### In search of the right biaxial strain in the (001) plane: the density of Sn3Sb2 (Pn-3m)

At which biaxial strain in the (001) plane does the density of Sn3Sb2 (Pn-3m) come to 5.45 g/cm³, within 0.01 g/cm³? I tried to answer this with PET-OMat-S calculations in UPET. The settings available to me were limited to -1, 0, +1 and +2 %.

My first run, at 0 %, gives 5.49 g/cm³. So far the value was too high. It is well established that stretching a crystal usually lowers its density, so the next setting to try was +2 %, and it gave 5.43 g/cm³.

Drawing a straight line through the last two results, I expect the target near +1.3 %. I ran the closest available setting, +1 %, and got 5.45 g/cm³. That is close enough to the target of 5.45 g/cm³, so the search ends after three runs.